Adjusting biaxial strain in the (0001) plane to obtain a given in-plane stress for InAlN2 (R3m)

Calculations with PBEsol, run in VASP 6.6.1, are used to locate the biaxial strain in the (0001) plane at which the in-plane stress of InAlN2 (R3m) comes to -2.40 GPa, with a tolerance of 0.40 GPa. Calculations are available at -1, -0.5, +0.5 and +1 % and at no other settings.

The search opens with a run at -1 %, which gives -3.46 GPa.

It is known that more stretching needs more tensile stress. Given a value that is too low, the search turns to +0.5 %, where the result is 1.67 GPa.

The linear estimate from the last two runs is about -0.69 %, and the nearest available setting, -0.5 %, yields -1.70 GPa.

No available setting meets the target of -2.40 GPa within the tolerance. It lies between the results for -1 % and -0.5 %, which are neighbours, and the nearer one is -0.5 %, giving -1.70 GPa. Joining the two results by a straight line gives about -0.70 %.

For reference, the table below lists every run in the sequence in which it was made.

| strain (%) | in-plane stress (GPa) |
|---|---|
| -1 | -3.46 |
| 0.5 | 1.67 |
| -0.5 | -1.70 |